Locating the pressure at which NaCoO2 (R-3m) reaches a set lattice parameter a

The task is to find the pressure that puts the lattice parameter a of NaCoO2 (R-3m) at 2.852 Å, with a tolerance of 0.005 Å. We calculate with MACE-MPA-0, using MACE. The available settings are 0, 5, 10, 15 and 20 GPa. There are no runs at any other setting.

Starting point: 10 GPa, which gives 2.887 Å. We know that pressure usually shortens the lattice parameters. With the current value too high, that points to 20 GPa, and the run there gives 2.854 Å. That is within the tolerance, so the search stops here.